Calculations with PBEsol in VASP were used to determine the pressure at which the volume per atom of ZrTiO4 (P-4m2) reaches 9.92 Å³, within 0.02 Å³. No settings other than 0, 2.5, 5 and 10 GPa were considered in the calculations.

At 0 GPa, the first run yields 10.40 Å³. The next run used 2.5 GPa, which gave 10.26 Å³. This setting was chosen on the side indicated by physics, since pressure lowers the volume per atom and the preceding value was too high. A straight line through the last two runs reaches the target at about 8.6 GPa. The nearest available setting is 10 GPa, which gives 9.91 Å³. This meets the target: at 10 GPa, 9.91 Å³ is obtained. In total, three runs were made.